At which strain along a shortest lattice vector under uniaxial stress does the band gap of BiSb5Te6Se3 (single layer) come to 0.548 eV, within 0.007 eV? Runs with PBEsol in GPAW were made to find out. The set of settings was fixed in advance at -1.5, 0, +0.75 and +1.5 %, so runs could be made at these values only.

A first run at 0 % gave 0.606 eV. The result exceeded the target, but a single run gave no direction. A second run at +1.5 % gave 0.534 eV. Since the target fell between the runs at 0 % and +1.5 %, +0.75 % was tried next and gave 0.571 eV. Neither +0.75 % nor +1.5 %, adjacent among the available settings, gave a result within the tolerance, although 0.548 eV lay between their results. Interpolating linearly between the two suggested about +1.22 %. The better result came from +1.5 %, with 0.534 eV.

All runs described above are listed below in the order in which they were made.

| strain (%) | band gap (eV) |
|---|---|
| 0 | 0.606 |
| 1.5 | 0.534 |
| 0.75 | 0.571 |